Finding the pressure at which Mo4Te2SeS5 (P3m1) has the mean nearest-neighbour distance we want

Here is the question. At which pressure does the mean nearest-neighbour distance of Mo4Te2SeS5 (P3m1) reach 2.453 Å, within 0.001 Å? We answer it with PBE+D3(BJ) calculations in GPAW 26.7.0. There are runs at 0, 1, 2, 3 and 4 GPa. Those are the only settings we can use.

The search begins at 3 GPa, which gives 2.456 Å.

Right now we are too high. From physics, pressure usually brings the atoms closer together. So the next run should use 4 GPa. That run gives 2.453 Å. That is close enough to the target. The search took two runs.